We're looking through 13 crystals of space group P4mm that contain oxygen for a minimum direct gap of 2.607 eV, with a tolerance of 0.060 eV. The minimum direct gap of each candidate is calculated with PBEsol in CP2K 2026.2 as we go.

Here is the formation energy for every candidate, taken from earlier calculations:

| candidate | formation energy (eV/atom) |
|---|---|
| K2TaNbO6 | -2.7001 |
| CaHf2PbO6 | -3.0378 |
| CsNbO3 | -2.4949 |
| SnPbO3 | -1.3254 |
| KTaSO2 | -2.2032 |
| NaTi2BiO6 | -2.4444 |
| CaTi2SnO6 | -2.7848 |
| KVSO2 | -1.7600 |
| Sr2ZrSnO6 | -2.7459 |
| KNbSO2 | -2.0210 |
| Ti2GePbO6 | -2.3587 |
| ZrSnO3 | -2.4934 |
| BaCaTi2O6 | -3.2165 |

So for crystals of space group P4mm that contain oxygen, earlier results say the formation energy and the minimum direct gap mostly move in opposite directions. A higher formation energy tends to mean a smaller minimum direct gap, and we pick on that basis.

First up is NaTi2BiO6, at 2.276 eV. Below the target. Next is K2TaNbO6, whose formation energy is lower at -2.7001 eV/atom, giving 2.267 eV. So K2TaNbO6 is a step the wrong way, which tells us there's more to this than the formation energy. Since the value falls short, we try CaHf2PbO6, whose formation energy is lower at -3.0378 eV/atom. It gives 3.535 eV. From a straight line through the last two results, we'd want a formation energy around -2.7907 eV/atom. That points to CaTi2SnO6 (-2.7848 eV/atom), with a result of 2.644 eV. That matches 2.607 eV, so the search ends here after four runs.